### Crystals that contain gallium selected by their Debye temperature

The aim is to find, among 10 crystals that contain gallium, a crystal with a Debye temperature of 342.47 K, allowing 2.00 K. Calculations with GFN1-xTB in tblite are done for one candidate after another. The following table gives the mean atomic mass, already available for all candidates.

```
candidate,structure,mean atomic mass (u)
Ga3In2P5,C2,59
AlGa4InAs3P3,P1,62
Al2GaBAs4,P-42m,54
Al2Ga2SbAsP2,Pm,57
Al3GaIn6P10,C2,57
Al4Ga2As5P,P3m1,54
AlGa5As5N,Pm,64
Ga4SbAs2P,Amm2,73
Al3Ga2InAs3P3,P1,54
Ga4SbAsP2,P-42m,67
```

Within crystals that contain gallium, earlier results link a higher mean atomic mass to a lower Debye temperature in most cases, which offers a guide for the search. Starting with AlGa4InAs3P3, we obtain a Debye temperature of 311.42 K. That falls short of the target, which points to a lower mean atomic mass. The next candidate is Al2GaBAs4 (54 u), and it yields 341.33 K. The search thus ends with this crystal, which matches the target of 342.47 K within the tolerance. In total it took two runs.